**Which of the crystals of space group Amm2 that contain carbon came closest to the wanted maximum zone-centre phonon frequency without LO shift**

In this example we had 13 crystals of space group Amm2 that contain carbon and wanted to find one with a maximum zone-centre phonon frequency without LO shift of 474 cm⁻¹, within 30 cm⁻¹. We calculated the maximum zone-centre phonon frequency without LO shift with SevenNet-l3i5 in SevenNet, one candidate at a time.

We already had the mean atomic mass of all candidates, as shown in the table below.

| candidate | mean atomic mass (u) |
|---|---|
| RbB3C5 | 20 |
| Ge7C | 65 |
| Nb7WCN5 | 65 |
| LaDyNi2C4 | 58 |
| Nb2WCN2 | 68 |
| V7WCN5 | 44 |
| CsB3C5 | 25 |
| Si3SnC4 | 31 |
| TaNb2C3 | 67 |
| KB3C5 | 15 |
| Ta7WCN5 | 109 |
| Ta2MoCN2 | 83 |
| BaB3C5 | 26 |

Among crystals of space group Amm2 that contain carbon, a higher mean atomic mass had mostly gone together with a lower maximum zone-centre phonon frequency without LO shift in earlier results. This pattern helped us decide which candidate to try.

The first candidate was V7WCN5, and its maximum zone-centre phonon frequency without LO shift came out as 717 cm⁻¹.

The result was above the target. We therefore picked Ge7C, with a higher mean atomic mass of 65 u, and got 493 cm⁻¹.

This was the crystal we had been looking for, so the search stopped here.